Task: find the pressure at which the change in volume per atom of Al2Ga2Se3S (P3m1) reaches -5.5 %, within 0.3 %. Each run calculates the change in volume per atom with rev-vdW-DF2 in Quantum ESPRESSO 7.5. Each run must use one of the following settings: 1, 2, 3 and 4 GPa.

The search starts at 1 GPa with a result of -3.1 %. Result of the first run, at the edge of the range: too high. The search therefore moves to the only side left and runs 2 GPa, obtaining -5.6 %. Result at 2 GPa: -5.6 %. This meets the target, and the search ends after two runs. Interpolated setting for exactly -5.5 %: about 1.96 GPa.